### Minimum direct gap of LaYO3 (P-3m1) versus biaxial strain in the (0001) plane: search for a target value

The minimum direct gap of LaYO3 (P-3m1) should reach 3.613 eV, within 0.007 eV. The biaxial strain in the (0001) plane needed for this is found by PBEsol calculations in FLEUR MaX-R8.1. Before the calculations, each structure was relaxed with LDA. Only the settings 0, +1.2, +2.4 and +3.6 % are accessible to the calculations.

The run at 0 % comes first and gives 3.674 eV. With the value of the first run too high at the extreme setting, the search can proceed in one direction only. It continues with +1.2 %, giving 3.651 eV. A straight line through the last two runs reaches the target at about +3.2 %. The nearest available setting, +3.6 %, gives 3.536 eV. The last two runs, joined by a straight line, point to about +2.0 %. The nearest setting, +2.4 %, gives 3.609 eV. With the target of 3.613 eV met within tolerance, no further run is needed. The search took four runs.